To find a crystal among 11 crystals of space group R3m whose mean nearest-neighbour distance is 1.954 Å, within 0.030 Å, we run PBEsol calculations in VASP 6.6.1 for one candidate at a time.

The candidates and their known mean atomic mass are these:

```
candidate   mean atomic mass (u)
NiSnSb2                   105.23
ZnRhP2                     57.56
CdCoS2                     58.87
Rb2CdSeSO6                 44.58
TaVWC2                     87.95
Si5GeC4                    26.11
CeLuB6C6                   32.29
HfTiSiC                    66.61
AlGa4Sb5                   91.47
Al3Ga2N5                   29.04
Na2ZrAlBO6                 24.64
```

For crystals of space group R3m, a higher mean atomic mass mostly goes with a larger mean nearest-neighbour distance, as earlier results show. We use this to choose among the candidates. A first calculation for HfTiSiC yields a mean nearest-neighbour distance of 2.297 Å. This is too high, so we turn to a crystal with a lower mean atomic mass: CeLuB6C6, with 32.29 u. It gives 1.650 Å. A straight line through the last two results puts the target at a mean atomic mass of about 48.42 u. Of the remaining candidates, Rb2CdSeSO6 comes nearest with 44.58 u, and it gives 1.935 Å. This crystal is the one we were looking for, found after three runs.